### Pressure and the volume per atom of NiPdRh4S8 (F-43m)

The task is to find the pressure at which the volume per atom of NiPdRh4S8 (F-43m) reaches 16.22 Å³, within 0.04 Å³. MACE-MPA-0 calculations in MACE 0.3.16 provide the answer. The setup permits calculations at 0, 1.5, 3 and 6 GPa and at no other settings.

The first run, at 0 GPa, gives 17.07 Å³. The current result is too high, and pressure lowers the volume per atom. The search therefore tries 1.5 GPa next and obtains 16.82 Å³. A straight line through the last two runs reaches the target at about 5.1 GPa. The nearest available setting is 6 GPa, which gives 16.22 Å³. The target is met at 6 GPa, where the value is 16.22 Å³. The search uses three runs.